MgAlNi6C2 (P4/mmm): finding the pressure that gives the wanted volume per atom

The task: find the pressure at which MgAlNi6C2 (P4/mmm) has a volume per atom of 9.92 Å³, within 0.04 Å³. We use PET-MAD-S 1.6 in UPET for each run. Keep the available settings in mind. They are 0, 5, 10 and 15 GPa, and nothing in between.

At 0 GPa, the first run gives 10.68 Å³.

The last value was too high. Since pressure lowers the volume per atom, the right move is toward 5 GPa. The result there is 10.39 Å³.

A straight line through the last two points meets the target at roughly 13.1 GPa. So we try 15 GPa next. The result is 9.92 Å³.

The search ends here, after three runs, since this result meets the target within the tolerance.